At which pressure does the minimum direct gap of Mg2IBr3 (P3m1) come to 3.217 eV, within 0.004 eV? We answer this with vdW-DF-cx calculations in SIESTA. Runs are available at 0, 1, 2 and 3 GPa and at no other setting.

The search begins at 0 GPa, which gives 3.197 eV. Because the first run sits at an extreme setting and falls short of the target, every remaining candidate lies on one side of it. The next run uses 2 GPa and yields 3.253 eV.

A straight line through the last two runs reaches the target at about 0.7 GPa. The nearest available setting, 1 GPa, gives 3.217 eV. This is within the tolerance, so the search ends.

The following table records all runs of this study in the sequence in which we perform them.

\begin{tabular}{lr}
\hline
pressure (GPa) & minimum direct gap (eV) \\
\hline
0 & 3.197 \\
2 & 3.253 \\
1 & 3.217 \\
\hline
\end{tabular}